### Search for a target band gap among crystals of four elements

The aim was to find which of 11 crystals of four elements has a band gap of 3.886 eV, within 0.200 eV. Candidates were calculated one after another using HSE06 in VASP. The geometries come from an earlier relaxation with PBEsol. Each candidate is listed below with its known mean atomic mass.

```json
[
  {"candidate": "ZrTiGe2O6", "structure": "Pmm2", "mean atomic mass (u)": 38.0},
  {"candidate": "AlIn3SbN3", "structure": "Pmm2", "mean atomic mass (u)": 66.9},
  {"candidate": "Li5PS4Cl2", "structure": "Amm2", "mean atomic mass (u)": 22.1},
  {"candidate": "TaNb2VO10", "structure": "Cm", "mean atomic mass (u)": 41.3},
  {"candidate": "SrCaSn2O6", "structure": "Fm-3m", "mean atomic mass (u)": 46.1},
  {"candidate": "YScGaAu", "structure": "P-43m", "mean atomic mass (u)": 100.1},
  {"candidate": "Zn5Te2Se2S", "structure": "R3m", "mean atomic mass (u)": 77.2},
  {"candidate": "Ba2TaRuO6", "structure": "P4/mmm", "mean atomic mass (u)": 65.3},
  {"candidate": "ZrTiN2O", "structure": "Cm", "mean atomic mass (u)": 36.6},
  {"candidate": "Na2CaZrO4", "structure": "P1", "mean atomic mass (u)": 30.2},
  {"candidate": "Ba2LaNbO6", "structure": "C2/m", "mean atomic mass (u)": 60.2}
]
```

For crystals of four elements, earlier results indicate that the band gap is mostly smaller where the mean atomic mass is higher. The choice of candidates follows this trend.

For the first candidate, TaNb2VO10, the band gap came out as 2.265 eV. The last result fell short of the target. We therefore moved to a lower mean atomic mass and calculated Li5PS4Cl2 (22.1 u), obtaining 3.838 eV. It is therefore the crystal that was looked for. The search required two runs.